Search over strain along [100] under uniaxial stress for the mean nearest-neighbour distance of AlGa3InN5 (Cm)

For AlGa3InN5 (Cm), the strain along [100] under uniaxial stress giving a mean nearest-neighbour distance of 1.9701 Å, within 0.0009 Å, was sought. The runs used PBE in VASP. Runs were available for 0, +1, +2 and +3 %, and only for these.

At +3 %, the starting point, the result was 1.9727 Å. The result up to this point was too high, and stretching a crystal usually moves its atoms apart. The search accordingly moved to +1 %, where the value was 1.9635 Å. A linear estimate from the last two runs put the target at about +2.4 %. The run was made at +2 %, the closest setting available, and gave 1.9682 Å. The search ended without a setting within the tolerance. Settings +2 % and +3 %, which were neighbours, gave results on either side of 1.9701 Å. +2 % came closest with 1.9682 Å. Linear interpolation between them placed the target at about +2.4 %.

The following table records every run in the order it was made.

| strain (%) | mean nearest-neighbour distance (Å) |
|---|---|
| 3 | 1.9727 |
| 1 | 1.9635 |
| 2 | 1.9682 |